## Search over strain along [001] under uniaxial stress for the density of TiV2W3N6 (Imm2)

TiV2W3N6 (Imm2): the strain along [001] under uniaxial stress that gives a density of 11.533 g/cm³ within 0.010 g/cm³ is sought. Each run uses MACE-MPA-0 in MACE. The available settings are -3, -1.5, 0, +1.5 and +3 %, and no others can be run.

First run at +1.5 % gives 11.385 g/cm³.

Current result: too low. Because stretching a crystal usually lowers its density, -1.5 % is the setting to try next. The run gives 11.533 g/cm³. This is within tolerance of the target, so the search ends.